Searching crystals of space group I-4 for a wanted band gap

Goal: among 8 crystals of space group I-4, one with a band gap of 0.668 eV, within 0.050 eV. I run PBEsol in GPAW 26.7.0 on the candidates one after the other. All geometries come from an earlier relaxation with r2SCAN.

Known beforehand for all candidates: the mean atomic mass, as follows.

```
candidate    mean atomic mass (u)
Be2GeSnAs4                   63.6
CuAgHgSnSe4                 100.8
HfSnS4                       70.9
Si2Ge4SnPb                   84.1
TiSnS4                       49.1
ZrSnS4                       56.4
MgCdSn2P4                    62.3
BeAu2SnS4                    81.2
```

Previous results for crystals of space group I-4 link a higher mean atomic mass with a smaller band gap in most cases, and I choose the next candidate with that in mind.

First run: Si2Ge4SnPb, with a band gap of 0.000 eV. To bring the value up I chose Be2GeSnAs4, whose mean atomic mass of 63.6 u is lower. Its result is 0.640 eV. That matches 0.668 eV within tolerance, so I have my crystal.